There are 12 crystals that contain zirconium to choose from. The aim is a density of 13.3 g/cm³, within 0.2 g/cm³. Candidates are calculated one after the other with r2SCAN in the unnamed plane-wave code. Below, the candidates appear with their known mean atomic mass.

| candidate | mean atomic mass (u) |
|---|---|
| ZrHfPb2O6 (P4/mmm) | 78.01 |
| ZrPtS4 (Imma) | 69.09 |
| ZrTaC2 (C2/m) | 74.05 |
| ZrHfTi2Si8 (Amm2) | 49.18 |
| ZrSn2Pb3O9 (Pmm2) | 72.95 |
| ZrSnPb2O6 (Amm2) | 72.03 |
| BaZrS3 (Pnma) | 64.95 |
| MgZrO3 (P4mm) | 32.71 |
| ZrSiO4 (P4/mmm) | 30.55 |
| Zr3Al3Ag2Pd (P-62m) | 75.20 |
| Zr3HfAl2C2 (P3m1) | 66.27 |
| ZrHf3W2N6 (R3) | 89.87 |

Earlier results suggest a rule that holds for crystals that contain zirconium. Where the mean atomic mass is higher, the density is mostly higher as well. We follow this rule in choosing candidates.

The search starts with ZrHfPb2O6, which gives 9.1 g/cm³.

The result lies below the target. We therefore turn to a crystal with a higher mean atomic mass: ZrHf3W2N6, at 89.87 u. Its value is 13.2 g/cm³.

This crystal meets the requirement, and the search ends.